### Screening crystals of space group Fm-3m for a wanted value of maximum atomic spin moment

Here I look among 12 crystals of space group Fm-3m for one with a maximum atomic spin moment of 2.403 μB within 0.060 μB, calculating each candidate in turn with LDA in CP2K. I took the crystal structures from earlier relaxations with PBEsol. From earlier calculations, the candidates have the following densities of states near the Fermi level.

\begin{tabular}{lr}
\hline
candidate & DOS within 0.2 eV of the Fermi level (states/eV per atom) \\
\hline
La2TiMnS6 & 0.365 \\
La2VMnS6 & 0.604 \\
AlFe3 & 0.877 \\
V2SnPbO6 & 0.349 \\
K3CoF6 & 0.752 \\
GaFe3 & 0.946 \\
Cs2MnAgF6 & 0.228 \\
Na2MnAgF6 & 0.172 \\
La2MnCrS6 & 0.330 \\
Rb2MnAgF6 & 0.200 \\
Fe3Sn & 0.861 \\
K2MnAgF6 & 0.186 \\
\hline
\end{tabular}

I choose using a trend from earlier results for crystals of space group Fm-3m: where the density of states near the Fermi level is higher, the maximum atomic spin moment is mostly smaller.

For La2TiMnS6, my first candidate, I obtain 3.132 μB.

Too high. I move to a higher density of states near the Fermi level and choose La2VMnS6 (0.604 states/eV per atom), which gives 3.409 μB.

With La2VMnS6 I went further from the target, contrary to the rule of thumb. The density of states near the Fermi level alone does not decide the matter, and I go on. To bring the value down I need a higher density of states near the Fermi level, so I calculate AlFe3 (0.877 states/eV per atom) and find 2.433 μB.

The result is within the tolerance, so this is the crystal I wanted.